# Finding the share of Au replaced by Pt at which AgAu4 (P-1) reaches the wanted density

The task is to find the share of Au replaced by Pt giving AgAu4 (P-1) a density of 18.907 g/cm³, to within 0.080 g/cm³. Runs are done with PBEsol in VASP 6.6.1. At present, runs can be done only at 0, 25, 62.5, 75 and 100 %.

At 100 %, the first run gives 19.325 g/cm³.

Since the first run, at an extreme setting, came out too high, settings on only one side are left. Next: 75 %, giving 18.878 g/cm³.

That lies within tolerance of the target of 18.907 g/cm³. The search ends after two runs.